Among 9 crystals of space group R3 that contain oxygen, which one has a minimum direct gap of 3.16 eV to within 0.10 eV? I find out by calculating candidates one by one with PBE, in ABINIT.

Known beforehand is the mean atomic mass of each candidate. It is listed here.

| candidate | mean atomic mass (u) |
|---|---|
| YGa2InO6 | 43.92 |
| Mg2ZrSiO6 | 26.39 |
| ZnCdSn2O6 | 51.12 |
| ScAlGaInO6 | 35.25 |
| LiNb2HO6 | 28.98 |
| AlIn3O6 | 46.74 |
| LuAl2GaO6 | 39.47 |
| Mg2TiSiO6 | 22.06 |
| Mg2HfSiO6 | 35.12 |

I choose candidates with the help of earlier results for crystals of space group R3 that contain oxygen: in these, the mean atomic mass and the minimum direct gap mostly move in opposite directions, so a higher mean atomic mass points to a smaller minimum direct gap.

Beginning with AlIn3O6, I get 1.69 eV.

That is too low, so I turn to a crystal with a lower mean atomic mass: ScAlGaInO6, whose mean atomic mass is 35.25 u. It gives 2.90 eV.

On a straight line through the last two results the target lies at a mean atomic mass of about 32.78 u, so I go to Mg2HfSiO6, which comes nearest among the rest at 35.12 u. It yields 4.96 eV.

After three runs, I have not found a suitable crystal. The results and the search rule place the mean atomic mass of the wanted crystal between 35.12 u and 35.25 u, and no candidate left untried lies in that interval. The nearest value I obtained was 2.90 eV, for ScAlGaInO6.